This brief seeks the strain along [1-100] under uniaxial stress that brings the volume per atom of Sn4Se3S5 (R3m) to 23.516 Å³ within 0.010 Å³, using LDA in CP2K 2026.2. The choice of setting is confined to -2.25, -1.5, -0.75 and 0 %.

The first run, at 0 %, gives 23.608 Å³. With the result too high and given that stretching a crystal usually gives it more volume, the search moves to -1.5 %: 23.419 Å³. From the last two runs, a linear estimate places the target at roughly -0.73 %. The run at -0.75 %, the nearest setting, yields 23.512 Å³. That meets the target of 23.516 Å³ within the tolerance, and the search stops after three runs.